How the share of Ga replaced by In controls the volume per atom of Ga2TeS2 (I4_1md)

The target is a volume per atom of 31.02 Å³ for Ga2TeS2 (I4_1md), with a tolerance of 0.30 Å³. The setting to be varied is the share of Ga replaced by In. All runs use PBEsol in VASP 6.6.1. The choice of setting is limited. A run can be made at 0, 25, 50, 75 and 100 % only.

The search starts at 25 %, which gives 26.57 Å³. The result lies too low. A single run cannot tell us the direction. A second run at 50 % gives 28.05 Å³. The last step went the right way, but not far enough. The next run is at 100 %, further on. It gives 31.06 Å³. This is within the tolerance. No further run is needed. If we interpolate between the runs, exactly 31.02 Å³ corresponds to about 99.3 %.